### Finding the share of Al replaced by Ga that gives Al2O3 (R-3c) the wanted entropy at 298 K

Using PET-OMAD-S in UPET 0.3.1, I searched for the share of Al replaced by Ga at which the entropy at 298 K of Al2O3 (R-3c) equals 10.6 J/(K·mol of atoms), within a tolerance of 0.3 J/(K·mol of atoms). As it stands, we can compute results at 0, 25, 50, 75 and 100 % and at no other settings.

I began at 100 %, which gave 17.0 J/(K·mol of atoms).

With the extreme setting of the first run giving too high a result, every remaining candidate lay on a single side of it. Of these, 75 % was tried next, and the calculation returned 15.4 J/(K·mol of atoms).

The value moved toward the target without reaching it. Continuing in the same direction, the run at 25 % gave 12.1 J/(K·mol of atoms).

A linear estimate based on the last two runs gives about 2 %, so I took the nearest available setting, 0 %. It gave 10.5 J/(K·mol of atoms).

As this is within the tolerance, no further runs were needed. The search took four runs in total.